We want to find the strain along [010] under uniaxial stress at which Mg4TeS3 (Pm) has a volume per atom of 25.105 Å³, with a tolerance of 0.007 Å³. To do this, we run r2SCAN calculations in the unnamed code at several settings. Only a fixed set of settings is available for the runs, namely 0, +0.75, +1.5 and +2.25 %.

The first run, at +1.5 %, gives 25.144 Å³.

The result so far is too high. Since stretching a crystal usually gives it more volume, the next setting should lie on the side that corrects this, so we ran 0 %, which gave 25.049 Å³.

A straight line through the last two runs reaches the target at about +0.88 %. The nearest available setting is +0.75 %, which gives 25.100 Å³.

This result meets the target within the tolerance, so we stopped the search at this point.

All runs mentioned so far appear below, listed in the order they were made.

| strain (%) | volume per atom (Å³) |
|---|---|
| 1.5 | 25.144 |
| 0 | 25.049 |
| 0.75 | 25.100 |